# Finding a suitable maximum zone-centre phonon frequency without LO shift among crystals of two elements

The task is to find which of 12 crystals of two elements has a maximum zone-centre phonon frequency without LO shift of 421 cm⁻¹, within 20 cm⁻¹. We shall calculate the maximum zone-centre phonon frequency without LO shift with PBE+D3(BJ) in CP2K, taking one candidate after another. Earlier calculations provide the following values of the volume per atom for the candidates.

```
candidate	volume per atom (Å³)
SnP (rock salt)	21.425
CdSe (wurtzite)	29.029
CdS (wurtzite)	25.602
KI (rock salt)	43.051
AlP (zinc blende)	20.267
CsH (rock salt)	32.054
Al3In (I4/mmm)	18.470
BaB6 (Pm-3m)	10.989
CaTl (CsCl type)	28.164
PbO (P4/nmm)	20.936
In2Se (I4/mmm)	31.626
Si3C (R3m)	14.211
```

For crystals of two elements, earlier results suggest that the maximum zone-centre phonon frequency without LO shift is mostly lower where the volume per atom is larger. This is our guide in choosing the next candidate.

The first candidate is CdS. Its maximum zone-centre phonon frequency without LO shift comes out as 292 cm⁻¹.

The result is below the target, so the next candidate should have a smaller volume per atom. We choose PbO, with 20.936 Å³, and get 429 cm⁻¹.

The result is near enough to 421 cm⁻¹, and this crystal is the one we wanted.